The aim is the biaxial strain in the (100) plane that brings the density of BaTiO3 (Amm2) to 5.575 g/cm³, within 0.020 g/cm³. Calculations with PBE in Quantum ESPRESSO answer this. The accessible settings are limited to -2.4, -1.2, 0, +1.2 and +2.4 %.

We start at 0 %, which gives 5.740 g/cm³. As stretching a crystal usually lowers its density and the result so far is too high, the search moves to +2.4 %, giving 5.566 g/cm³. The target of 5.575 g/cm³ is thus met within tolerance, after two runs. Between the runs, interpolation gives about +2.28 % for exactly 5.575 g/cm³.